## Screening crystals of space group P6_3mc for a set value of minimum direct gap

This search runs through 9 crystals of space group P6_3mc to find a minimum direct gap of 0.47 eV, allowing 0.10 eV. Calculations with HSE03 in VASP 6.6.1 are done for one crystal at a time. Relaxation of the structures was done separately, with PBEsol, before the present calculations. The candidates and their known mean atomic masses are listed here.

| candidate | mean atomic mass (u) |
|---|---|
| LiBeSb | 45.90 |
| LiCoO2 | 24.47 |
| TiCO4 | 20.65 |
| Ga2InAs3 | 79.84 |
| SnC | 65.36 |
| SiC | 20.05 |
| ZnS | 48.72 |
| TiSnO4 | 38.43 |
| Ga2InN3 | 49.38 |

Among crystals of space group P6_3mc, a higher mean atomic mass has mostly gone with a smaller minimum direct gap in earlier results. The choice of candidates follows this.

For the first candidate, SnC, the calculated minimum direct gap is 1.59 eV.

This is too high, so a crystal with a higher mean atomic mass is next: Ga2InAs3, with 79.84 u. It gives 0.52 eV.

The result matches the target of 0.47 eV within the tolerance. This crystal is the one looked for.